## Pressure as a route to a target density in Sr (fcc)

This search looks for the pressure at which the density of Sr (fcc) equals 2.81 g/cm³, to within 0.03 g/cm³. All runs are done with PBEsol in the unnamed plane-wave code. Only -2, -1, 0, 0.3, 0.7, 1.5, 5, 7.5 and 10 GPa are possible as settings for the runs.

Starting at 0.7 GPa, the calculation gives 2.95 g/cm³. So far the result is too high. It is known that pressure raises the density. This points to 0 GPa as the next setting, which gives 2.80 g/cm³. That meets the target within the tolerance, so the search finishes with two runs.